Which of these 11 crystals of space group Amm2 has a maximum zone-centre phonon frequency without LO shift of 309.0 cm⁻¹, within 50.0 cm⁻¹? To find out, I calculate the maximum zone-centre phonon frequency without LO shift for one candidate at a time with PET-MAD-S 1.6+D3(BJ) in UPET 0.3.1.

For reference, these are the volumes per atom of the candidates, known from earlier calculations:

| candidate | volume per atom (Å³) |
|---|---|
| Ba2ZrTiO6 | 13.91 |
| ScNbF8 | 11.76 |
| Al4SbAs3 | 24.15 |
| GaB5P2N4 | 11.78 |
| Mg3Cd5Te8 | 33.93 |
| Al2B4PN5 | 12.71 |
| MoGeN2F4 | 14.80 |
| Hg4Te2SeS | 31.01 |
| Al2Ga2SbAs3 | 24.03 |
| Zn4Te2SeS | 24.26 |
| MoSiN2F4 | 14.19 |

What helps here is that, for crystals of space group Amm2, earlier results show a larger volume per atom mostly going with a lower maximum zone-centre phonon frequency without LO shift. I picked candidates on that basis.

The first calculation, for Al2Ga2SbAs3, gave 375.7 cm⁻¹. Since the result is above the target, I moved to a larger volume per atom and took Zn4Te2SeS (24.26 Å³), which gave 279.3 cm⁻¹. Since that is close enough to 309.0 cm⁻¹, this crystal is the one the search was meant to find, and the search ends after two runs.